The target is a density of 5.541 g/cm³ for Zr2TeSe3 (Cm), within 0.009 g/cm³. To find the biaxial strain in the (100) plane that gives it, runs with r2SCAN+D3(BJ) in VASP 6.6.1 were made. Calculations can only be run at -1, -0.5, 0, +0.5 and +1 %.

With the first setting, +1 %, the value is 5.504 g/cm³.

It is known that stretching a crystal usually lowers its density. As the current value is too low, the next setting is +0.5 %, and it gives 5.546 g/cm³.

That is close enough to 5.541 g/cm³, so the search stops after two runs.